I want to know at which pressure the volume per atom of PdTe2 (CdI2 type) reaches 24.708 Å³, within 0.080 Å³. I answer this with PBE calculations in ABINIT. The available runs cover 0, 0.5, 1 and 2 GPa and nothing in between.

The run at 0 GPa comes out at 25.404 Å³. With the value too high, I used what is known from physics: pressure lowers the volume per atom. That pointed me to 0.5 GPa, and the run gave 25.163 Å³. Drawing a straight line through the last two results puts the target at about 1.44 GPa. At 1 GPa, the nearest setting I can use, the result is 24.943 Å³. From a straight line through the last two runs I expect the target near 1.53 GPa, so I go to 2 GPa, the closest available. The result is 24.547 Å³. The search ends without a match. The target, 24.708 Å³, falls between the results for the neighbouring settings 1 GPa and 2 GPa, and neither of them is close enough. I list 2 GPa as the nearest, with 24.547 Å³. Interpolating linearly between the two, I would expect the target at about 1.59 GPa.